We search 11 films with (101) faces that contain oxygen for an electron affinity of 2.3 eV, allowing 0.1 eV. The candidates are calculated one after another with HSE06, using the unnamed plane-wave code. The mean nearest-neighbour distance of the candidates, from earlier calculations, is as follows.

| candidate | crystal structure | film | mean nearest-neighbour distance (Å) |
|---|---|---|---|
| CaMoO4(101) | I4_1/a | 9.5 Å | 1.8525 |
| LaZnPO(101) | P4/nmm | 7.3 Å | 2.3323 |
| TiO2(101) | I4_1/amd | 10.5 Å | 1.8541 |
| BiVO4(101) | I4_1/a | 4.7 Å | 1.7591 |
| CaWO4(101) | I4_1/a | 4.7 Å | 1.8477 |
| LaNbO4(101) | I4_1/a | 14.6 Å | 1.9419 |
| GeO2(101) | P4_12_12 | 12.3 Å | 1.7550 |
| YVO4(101) | I4_1/a | 13.7 Å | 1.7931 |
| HfO2(101) | P4_2/nmc | 8.8 Å | 2.0685 |
| Sr3Al2O6(101) | I4/mmm | 3.7 Å | 1.9874 |
| SiO2(101) | P4_12_12 | 8.2 Å | 1.6203 |

In films with (101) faces that contain oxygen, as earlier results show, the electron affinity is mostly smaller where the mean nearest-neighbour distance is larger. This points to which candidate to take.

1. For the first candidate, LaZnPO(101), the calculation gives 1.3 eV.
2. This is too low, so the next candidate should have a smaller mean nearest-neighbour distance: HfO2(101), with 2.0685 Å. It gives 1.8 eV.
3. The linear estimate from the last two results is a mean nearest-neighbour distance of about 1.8047 Å. Of the crystals left, YVO4(101), at 1.7931 Å, is nearest, and it gives 2.3 eV.

The result for YVO4(101), 2.3 eV, lies within the allowed range around 2.3 eV. The search took three runs.